This search concerns ZnCr2S4 (spinel): which share of Cr replaced by Al gives a density of 3.941 g/cm³, within 0.040 g/cm³? Each run is a PBE calculation in the unnamed plane-wave code. The settings available for the runs are 0, 25, 50, 75 and 100 %, and no others.

At 75 %, the first result is 3.383 g/cm³. Since the value is too low and one run cannot tell the direction, we also run at 50 %. The result is 3.561 g/cm³. Right direction, but still short. Going on to 25 % gives 3.738 g/cm³. We keep going in the same direction, to 0 %, since the last step did not go far enough. The result is 3.913 g/cm³. That meets the target: at 0 % the value is 3.913 g/cm³. This took four runs.